Here the target is a volume per atom of 17.977 Å³ for KSn4P3O12 (R3c), within 0.070 Å³, and the quantity we vary is the biaxial strain in the (0001) plane. Calculations are done with PBE in VASP. Keep in mind that calculations are available only at -2.4, -1.2, 0 and +1.2 %, so the answer has to be one of these settings.

Starting at 0 %, we find 18.538 Å³. So far the result is too high. Recall that stretching a crystal usually gives it more volume. Following that, we try −2.4 % next and obtain 17.845 Å³.

The results at −2.4 % and 0 % lie on either side of the target. A run at −1.2 %, between the two, gives 18.211 Å³. The search ends without a match. The neighbouring settings −2.4 % and −1.2 % give results on either side of 17.977 Å³, and both fall outside the tolerance. Of the two, −2.4 % comes closest, at 17.845 Å³. Interpolating linearly between them puts the target at about −2.0 %.